The task is to find the strain along [0001] under uniaxial stress for which the density of CoSe (NiAs type) equals 8.263 g/cm³, allowing 0.006 g/cm³. Runs are done with PBEsol in the unnamed code. Only -3.6, -2.4, -1.2 and 0 % can be run, and nothing else is available.

Run 1, at 0 %, gives 8.227 g/cm³. The result is too low, and stretching a crystal usually lowers its density. Moved to -2.4 % accordingly, which gives 8.304 g/cm³. From a linear estimate the target lies at about -1.1 %. The run at -1.2 %, as near as is available, gives 8.265 g/cm³. That meets the target of 8.263 g/cm³ within tolerance. No further runs needed.